Finding the strain along [11-20] under uniaxial stress that gives Ge2Sb2Te5 (P-3m1) its wanted uniaxial stress

This search asks at which strain along [11-20] under uniaxial stress Ge2Sb2Te5 (P-3m1) reaches a uniaxial stress of 0.847 GPa, within 0.080 GPa. SIESTA with LDA supplies the values. The available runs use -1.5, -0.75, +0.75 and +1.5 %, and nothing lies in between.

At -1.5 %, the first calculation yields -0.746 GPa.

At this point the value is too low. The next run uses -0.75 %, because more stretching needs more tensile stress, and it gives -0.367 GPa.

A linear estimate gives about +1.65 %. Since +1.5 % is the nearest available setting, we run it and get 0.807 GPa.

That is close enough to the target of 0.847 GPa, and the search ends here.